Which biaxial strain in the (001) plane gives K2VAgSe4 (Fddd) a minimum direct gap of 1.78 eV, within 0.01 eV? Runs with GLLB-SC in GPAW 26.7.0 settle it. Atomic positions and cells were first relaxed with PBEsol. Runs are possible only at the following settings: -3, -2, -1 and 0 %.

The search starts at -3 %, with a result of 1.73 eV.

Starting at the extreme setting left a value that is too low. Every remaining setting lies on one side. The next run uses -2 % and gives 1.78 eV. Close enough to the target. Search finished after two runs.